Problem: find the share of Sn replaced by Ge at which the volume per atom of Sn (diamond) reaches 24.423 Å³ within 0.300 Å³. The volume per atom is calculated with PBE in VASP. Calculations are available only at the following settings: 0, 12.5, 62.5, 87.5 and 100 %.

A first calculation at 0 % returns 36.808 Å³. With 62.5 %, the next run gives 28.411 Å³. This setting was chosen because the first run, made at the outermost available setting, gave a value above the target, which leaves settings on one side only. A straight line through the two most recent runs puts the target at roughly 92 %. The next run uses 87.5 %, the closest possible setting, and yields 25.388 Å³. From the last two runs a linear estimate gives about 95 %, so the next run is at 100 %, the nearest setting to it. It returns 23.860 Å³. No available setting meets the tolerance. The target 24.423 Å³ lies between the results for 87.5 % and 100 %, which are neighbouring settings, but neither result is close enough. The closer of the two is 100 %, with 23.860 Å³. Linear interpolation between the two results reaches the target at about 95 %.